Calculations with PBEsol in the unnamed plane-wave code, done one candidate at a time, are used to find which of 8 crystals of space group P6/mmm that contain gold has a Drude plasma energy of 3.86 eV within 0.05 eV. The table lists the volume per atom for each candidate, known from earlier calculations.

```
candidate  volume per atom (Å³)
Ni3AuSn2                 16.366
KAu2                     27.444
BaAu5                    21.383
SrGa2Au3                 20.168
CsAu2                    31.910
In2Ni3Au                 16.332
BaAu2                    27.190
NaAu2                    18.585
```

In earlier results for crystals of space group P6/mmm that contain gold, crystals whose volume per atom is larger mostly had a lower Drude plasma energy. The search follows this rule within the family. The search opens with KAu2, whose Drude plasma energy comes out as 4.48 eV. Since the result exceeds the target, CsAu2 follows, its volume per atom being larger at 31.910 Å³. The result is 3.89 eV. That value meets the target of 3.86 eV, so this crystal is the one looked for.